**The lattice parameter a of AlIr (CsCl type) as a function of share of Al replaced by Pb**

The aim here is to find the share of Al replaced by Pb at which the lattice parameter a of AlIr (CsCl type) reaches 3.0275 Å, within 0.0050 Å. The calculations use PBEsol in the unnamed plane-wave code. Calculations were possible only at 0, 3.12, 6.25 and 12.5 %.

At 0 %, the first calculation gives 2.9890 Å. With the first run at an extreme setting and its value too low, every remaining setting lies on one side of it. Of these, we take 6.25 % next, and it gives 3.0171 Å. We are closer, but not there yet, so we continue in the same direction to 12.5 %, which gives 3.0439 Å. Neither 6.25 % nor 12.5 % brings the result within the tolerance, although the target of 3.0275 Å lies between the two, and no setting sits between them. The best we can do is 6.25 %, which gives 3.0171 Å. Drawing a straight line between the two results, the target would be reached at about 8.7 %.